The goal is a formation energy of -1.649 eV/atom, within 0.080 eV/atom. We test 10 crystals of four elements one by one, using MACE-MPA-0+D3(BJ) in MACE 0.3.16.

The known mean atomic masses of the candidates are as follows.

```
candidate	mean atomic mass (u)
BaCaZr2O6 (I-42m)	45.59
CsRbPb2Cl6 (P4/mmm)	84.55
CaCu2GeTe4 (I-4)	93.77
Nb2BiSbCl16 (C2)	54.19
SiGeSn2O8 (P2_1)	38.84
YScAlN3 (P3m1)	33.81
BaSc2TiO6 (Imm2)	37.11
YSc2AlO6 (P-6m2)	30.18
Ba3ZrTi2O9 (P4mm)	49.53
Y2SnPbO6 (R32)	59.97
```

Among crystals of four elements, those with a higher mean atomic mass mostly have a higher formation energy, according to earlier results. The search uses this trend.

First, CaCu2GeTe4: the formation energy is -0.266 eV/atom. Since the value is too high, we try Y2SnPbO6. Its mean atomic mass of 59.97 u is lower. The result is -2.464 eV/atom. Since the value is too low, we try CsRbPb2Cl6. Its mean atomic mass of 84.55 u is higher. The result is -1.692 eV/atom. The result is close enough to -1.649 eV/atom, so this is the crystal looked for.